The aim here is to find the pressure at which the lattice parameter a of Se (P3_221) reaches 3.76 Å, within 0.01 Å. Calculations with PBE+D3(BJ) in VASP 6.6.1 provide the answer. Runs are available at 0, 1.5, 3, 4.5 and 6 GPa and at no other settings.

To begin with, a run at 0 GPa gives 4.06 Å. So far the result is too high. Physics offers a guide here: pressure usually shortens the lattice parameters. Following that hint, the next run uses 3 GPa and yields 3.87 Å. A linear estimate from the last two runs points to roughly 4.7 GPa, so the next run uses the nearest available setting, 4.5 GPa, and yields 3.81 Å. On a linear estimate, the target lies at about 5.8 GPa. The nearest setting that can be used is 6 GPa, and it gives 3.77 Å. This is within the tolerance of the target value, so no further runs are needed.